The target is a band gap of 5.86 eV, within 0.20 eV, and the candidates are 11 crystals of space group P2_1/c. Calculations with PBE in GPAW 26.7.0 are run for one of them at a time. The crystal structures were relaxed beforehand with PBEsol. For every candidate we already have the mean atomic mass, and the table gives it.

| candidate | mean atomic mass (u) |
|---|---|
| IrWO4 | 73.34 |
| CoAuTe4 | 127.72 |
| FeSbS | 69.89 |
| KHSO4 | 19.45 |
| TaMoO4 | 56.82 |
| PtI2 | 149.63 |
| PbTe2O6 | 62.04 |
| CsInTe3 | 126.11 |
| Na2CuF4 | 26.50 |
| HfSnO4 | 60.20 |
| LuPO4 | 44.99 |

Earlier results for crystals of space group P2_1/c show that those with a higher mean atomic mass mostly have a smaller band gap, and this guides the choice.

For PbTe2O6, the first candidate, the band gap is 1.77 eV.

The result falls short of the target. Next comes KHSO4, with a lower mean atomic mass of 19.45 u, and it gives 5.75 eV.

That matches the target of 5.86 eV, so this crystal is the one sought.